We want to find which of 15 films with (010) faces that contain carbon has a surface energy of 0.89 J/m², within 0.10 J/m². We calculate the surface energy for one candidate at a time with PBEsol in VASP. The table below lists the mean nearest-neighbour distance for each candidate, taken from earlier calculations.

```json
[
  {"candidate": "Mo2C(010)", "crystal structure": "Pbcn", "film": "9.0 Å", "mean nearest-neighbour distance (Å)": 2.067},
  {"candidate": "Si3GeC2(010)", "crystal structure": "Cc", "film": "15.1 Å", "mean nearest-neighbour distance (Å)": 1.958},
  {"candidate": "Mg3NiC4(010)", "crystal structure": "Immm", "film": "6.5 Å", "mean nearest-neighbour distance (Å)": 1.762},
  {"candidate": "Ta2SeC(010)", "crystal structure": "Imm2", "film": "8.1 Å", "mean nearest-neighbour distance (Å)": 2.277},
  {"candidate": "IrCS4(010)", "crystal structure": "P2_1/c", "film": "8.5 Å", "mean nearest-neighbour distance (Å)": 1.875},
  {"candidate": "HfNb2CN2(010)", "crystal structure": "Imm2", "film": "6.6 Å", "mean nearest-neighbour distance (Å)": 2.134},
  {"candidate": "KCSN(010)", "crystal structure": "Pbcm", "film": "16.4 Å", "mean nearest-neighbour distance (Å)": 1.719},
  {"candidate": "LaCN2Cl(010)", "crystal structure": "P2_1/m", "film": "6.0 Å", "mean nearest-neighbour distance (Å)": 1.773},
  {"candidate": "CaCd2C3N6(010)", "crystal structure": "C2/m", "film": "16.0 Å", "mean nearest-neighbour distance (Å)": 1.507},
  {"candidate": "Ta2VC3(010)", "crystal structure": "Immm", "film": "4.4 Å", "mean nearest-neighbour distance (Å)": 2.091},
  {"candidate": "CaC2(010)", "crystal structure": "C2/c", "film": "6.1 Å", "mean nearest-neighbour distance (Å)": 1.660},
  {"candidate": "HfTi2CN2(010)", "crystal structure": "Immm", "film": "6.6 Å", "mean nearest-neighbour distance (Å)": 2.115},
  {"candidate": "Ti2Nb3CN4(010)", "crystal structure": "Immm", "film": "4.3 Å", "mean nearest-neighbour distance (Å)": 2.113},
  {"candidate": "Hf3C2N(010)", "crystal structure": "Immm", "film": "6.8 Å", "mean nearest-neighbour distance (Å)": 2.231},
  {"candidate": "Ta3CN2(010)", "crystal structure": "Ama2", "film": "9.0 Å", "mean nearest-neighbour distance (Å)": 2.037}
]
```

For films with (010) faces that contain carbon, earlier results link a larger mean nearest-neighbour distance to a higher surface energy in most cases, and this guides the choice.

For the first candidate, CaCd2C3N6(010), we obtain 0.47 J/m². To raise the result, we look for a crystal with a larger mean nearest-neighbour distance. CaC2(010), at 1.660 Å, gives 0.96 J/m². This matches 0.89 J/m² within the tolerance, so the search ends here after two runs.